Using VASP with r2SCAN+D4, we determined which biaxial strain in the (0001) plane brings the density of SiC (P3m1) to 3.16 g/cm³, allowing a deviation of 0.01 g/cm³. Runs are available at -1.5, -0.75, 0, +0.75 and +1.5 % and at no other settings.

At +1.5 %, the calculated value is 3.04 g/cm³. Because stretching a crystal usually lowers its density, a result that is too low points towards +0.75 %. The calculation at that setting gives 3.08 g/cm³. A straight line through the last two runs reaches the target at about -0.75 %. The nearest available setting is -0.75 %, which gives 3.16 g/cm³. With the target of 3.16 g/cm³ now matched within the tolerance, the search ends after three runs.